In this example we wanted to know at which strain along [110] under uniaxial stress the Fermi velocity of Pt2Si (I4/mmm) reached 8.900 ×10⁵ m/s, within 0.100 ×10⁵ m/s. We answered this with r2SCAN calculations in VASP. We restricted ourselves to -2, -1, 0, +1 and +2 %, because no calculations could be carried out at any other setting.

We started at -1 % and got 11.414 ×10⁵ m/s. The value was above the target, but a single run did not show the direction to move in. We tried 0 % next and got 11.061 ×10⁵ m/s.

The value moved toward the target but did not reach it. We went further to +2 %, which gave 8.868 ×10⁵ m/s. This met the target of 8.900 ×10⁵ m/s within the tolerance, so we stopped.